# Determination of the biaxial strain in the (100) plane that gives Sn4TeSeS2 (C2/m) a specified volume per atom

The aim is to determine at which biaxial strain in the (100) plane the volume per atom of Sn4TeSeS2 (C2/m) reaches 27.70 Å³, within 0.02 Å³. This is addressed with calculations at the PBE level in CP2K 2026.2. Calculations are available only at -0.5, 0, +0.5 and +1 %.

The first run, at 0 %, gives 27.83 Å³. Stretching a crystal usually gives it more volume, as is known. As the value so far is too high, the search continues with −0.5 %, which produces 27.70 Å³. The result meets the target of 27.70 Å³ within the tolerance, so the search stops after two runs.